### Searching crystals that contain lithium for a target shear modulus

I look among 9 crystals that contain lithium for one with a shear modulus of 23.26 GPa within 0.80 GPa, calculating each candidate in turn with PBE+D3(BJ) in SIESTA.

I list below the formation energy of each candidate, as known from earlier calculations.

\begin{tabular}{lrr}
\hline
candidate & structure & formation energy (eV/atom) \\
\hline
LiBr & zinc blende & -1.76 \\
LiBr & rock salt & -1.83 \\
LiBr & NiAs type & -1.82 \\
LiBr & wurtzite & -1.76 \\
LiAgCl2 & R-3m & -1.32 \\
Li2CuBr3 & P-3m1 & -1.32 \\
BaLiTeF & P4/nmm & -2.49 \\
BaLiP & P-62m & -0.99 \\
Li2SnF6 & P-31m & -2.97 \\
\hline
\end{tabular}

Among crystals that contain lithium, those with a higher formation energy have mostly shown a lower shear modulus in earlier results. I relied on this when selecting candidates.

1. The first candidate is LiBr (wurtzite), with a shear modulus of 5.54 GPa.
2. Since the value is below the target, I choose BaLiTeF, whose formation energy is lower at −2.49 eV/atom. Its result is 25.17 GPa.
3. That is too high, so I take a crystal with a higher formation energy next: LiBr (rock salt), with −1.83 eV/atom. It gives 23.76 GPa.

This crystal meets the target of 23.26 GPa, which ends the search.